Among 10 crystals of space group I-42d we look for a crystal whose formation energy is -2.50 eV/atom to within 0.09 eV/atom. Each candidate is calculated separately with r2SCAN, using the unnamed plane-wave code. The mean atomic mass of each candidate is known beforehand. The values are:

```
candidate	mean atomic mass (u)
CaLa2Se4	91
GaAuTe2	130
CaLa2S4	64
Hf2AlPt2Sb	149
CaLa2Te4	118
CdPbAs2	117
AlCuSe2	62
TaNbGa2O8	45
GaAuSe2	106
HgZnTe2	130
```

Earlier results for crystals of space group I-42d show that those with a higher mean atomic mass mostly have a higher formation energy. This guides the choice of candidates.

We start with CaLa2Te4, which gives -1.87 eV/atom. A candidate with a lower mean atomic mass should bring the value down. The next one is CaLa2Se4, whose mean atomic mass is 91 u, and it gives -2.33 eV/atom. This is too high, so a crystal with a lower mean atomic mass is taken next: AlCuSe2, with 62 u. It gives -0.75 eV/atom. With AlCuSe2, the value went in the wrong direction. The mean atomic mass evidently does not decide the result on its own, and the search goes on. Since the value exceeds the target, we turn to a crystal with a lower mean atomic mass, TaNbGa2O8 (45 u). Its result is -2.55 eV/atom. This crystal is the one sought, and the search ends.